Exercise: searching crystals that contain tungsten for a wanted density of states near the Fermi level

The task is to find, among 11 crystals that contain tungsten, a crystal whose density of states near the Fermi level is 0.466 states/eV per atom. A deviation of 0.030 states/eV per atom is allowed. The calculations use WC in Elk 10.4.9, one crystal after another. Structure relaxation was done earlier, with r2SCAN.

Each candidate comes with a known mean atomic mass, shown in the table.

```
candidate  structure  mean atomic mass (u)
WSi2        fluorite                    80
Nb3W            R-3m                   116
WAs2            C2/m                   111
HfW2C3         P-3m1                    97
TiWSi2          Pmm2                    72
NbW             Cmmm                   138
CoPtW2          Pmm2                   155
WMoSi4        P4/mmm                    65
Ta2WC3         P-3m1                    97
Ru3W            R-3m                   122
WSi2          P6/mmm                    80
```

Among crystals that contain tungsten, a higher mean atomic mass mostly goes with a higher density of states near the Fermi level. This is known from earlier results, and it guides our choice. The search begins with CoPtW2, which gives 0.575 states/eV per atom. Too high. We move to a lower mean atomic mass and choose Ru3W (122 u). This gives 1.488 states/eV per atom. For Ru3W the value moved the wrong way. The rule of thumb fails here. The mean atomic mass alone does not decide the result. We continue. We are too high. A crystal with a lower mean atomic mass should help. WMoSi4 has 65 u and gives 0.085 states/eV per atom. This is too low. So we pick a crystal with a higher mean atomic mass: HfW2C3, with 97 u. It gives 0.450 states/eV per atom. This matches the target of 0.466 states/eV per atom, so this crystal is the answer.